### Finding the strain along [100] under uniaxial stress that gives TaNbO4 (P2_1/c) a target density

Calculations with PBEsol in VASP 6.6.1 are used to find out at which strain along [100] under uniaxial stress the density of TaNbO4 (P2_1/c) equals 7.967 g/cm³, to within 0.006 g/cm³. The set of settings for which runs can be carried out is fixed to -3, -1.5, 0, +1.5 and +3 %.

A first run is made at +1.5 %. It gives 7.987 g/cm³.

So far the value is too high. It is known that stretching a crystal usually lowers its density, and this points to +3 % as the next setting. The run there returns 7.970 g/cm³.

At +3 % the value is 7.970 g/cm³, which is within the tolerance. The search is complete after two runs.